## Dependence of the mean nearest-neighbour distance of HfSnSe3S (P3m1) on biaxial strain in the (0001) plane

Calculations with MACE-MPA-0+D3(BJ) in MACE were used to find the biaxial strain in the (0001) plane at which HfSnSe3S (P3m1) has a mean nearest-neighbour distance of 2.6586 Å, within 0.0020 Å. No setting other than -2, -1, 0, +1 and +2 % is accessible to the calculations.

We started at 0 % and obtained 2.6479 Å.

So far the result is too low. It is known that stretching a crystal usually moves its atoms apart. The search therefore moves to +2 %. There the value is 2.6670 Å.

A straight line through the last two runs reaches the target at about +1.1 %. The nearest available setting is +1 %, which gave 2.6574 Å.

This lies within the tolerance of the target value. No further runs are needed.